Using MACE-MPA-0 in MACE 0.3.16, the change in volume per atom of LaCo5 (P6/mmm) is calculated at several values of the pressure until it comes to -7.377 %, within 0.300 %. Only the following settings can be run: 3, 6, 9 and 12 GPa.

Starting at 9 GPa, the value comes out as -6.050 %. The result lies above the target. To find the direction, a second point is calculated at 6 GPa. It gives -4.324 %. The linear estimate from the last two runs is about 11.3 GPa. The nearest setting that can be used is 12 GPa. It gives -7.573 %. Since this lies within the tolerance, the setting is accepted and the search ends.